## Selecting among crystals of three elements by effective electron mass

Task: find which of 10 crystals of three elements has an effective electron mass of 0.29 mₑ, within 0.06 mₑ. Effective electron mass is calculated one candidate at a time with HLE17 in VASP. The calculations used structures previously relaxed with HSE06.

Earlier calculations provide the following band gaps for the candidates.

```
candidate	structure	band gap (eV)
SbNO	I2_12_12_1	1.661
CaGeO3	cubic perovskite	1.210
Zr3TiO8	I-42m	3.429
ScAgS2	I-42d	2.311
Pt8SeS7	P1	0.315
Pb2TeSe	P4/mmm	0.908
Rb2PtCl6	Fm-3m	2.301
InAgS2	I-42d	1.462
HfPbN2	P4/nmm	1.218
Sc3Ga5N8	I-4m2	2.676
```

Among crystals of three elements, a larger band gap has mostly gone with a larger effective electron mass in earlier results. The search uses this to choose candidates.

Candidate one, SbNO, yields 0.71 mₑ. The result is above target. Next is HfPbN2, with a smaller band gap of 1.218 eV, giving 0.28 mₑ. With this result inside the tolerance, this crystal is the answer. The search ends.